At which pressure does CoBiSO2 (Pmm2) reach a maximum atomic spin moment of 1.63 μB, within 0.01 μB? We settle this with optB88-vdW calculations done in SIESTA. We can run the calculation at 0, 1.5, 3 and 4.5 GPa, but not at settings between these values.

A first run at 0 GPa yields 1.86 μB.
The first run already used the setting at the end of the range, and its value came out too high. Only settings on one side remain, so the next run used 3 GPa, which gave 1.62 μB.
That meets the target of 1.63 μB within the tolerance, which ends the search after two runs.
Between the runs, an interpolation suggests that 1.63 μB would be hit at about 2.88 GPa.